The pressure at which CoSe (NiAs type) reaches a set maximum zone-centre phonon frequency without LO shift

The task is to find the pressure at which the maximum zone-centre phonon frequency without LO shift of CoSe (NiAs type) reaches 240.0 cm⁻¹, within 2.0 cm⁻¹. Calculations with PET-OMat-S in UPET answer this. Calculations are available only at 0, 2, 4 and 8 GPa.

The starting point is 2 GPa. There the value is 232.4 cm⁻¹. This value is too low. One run does not show which way to go. A second run is therefore made at 0 GPa. It gives 223.6 cm⁻¹. By a straight line through the last two results, the target lies at about 3.7 GPa. Of the available settings, 4 GPa is nearest. It yields 240.6 cm⁻¹. The result matches the target of 240.0 cm⁻¹ within the tolerance. No further run is needed.